## In6WO12 (R-3): density against strain along [0001] under uniaxial stress

This run series determines the strain along [0001] under uniaxial stress at which the density of In6WO12 (R-3) reaches 7.477 g/cm³, within 0.005 g/cm³. Each run is an r2SCAN calculation in VASP. Runs are possible only at the following settings: 0, +1.2, +2.4 and +3.6 %.

The starting setting is 0 %. The calculated value there is 7.506 g/cm³. The value so far is too high. Since stretching a crystal usually lowers its density, the next setting is taken from the side this points to. That setting is +2.4 %. It gives 7.443 g/cm³. A linear estimate from the last two runs puts the target near +1.1 %. The closest setting that can be used is +1.2 %. It gives 7.475 g/cm³. The target of 7.477 g/cm³ is reached within the tolerance. The search stops after three runs.

The runs described above are listed below in chronological order.

| strain (%) | density (g/cm³) |
|---|---|
| 0 | 7.506 |
| 2.4 | 7.443 |
| 1.2 | 7.475 |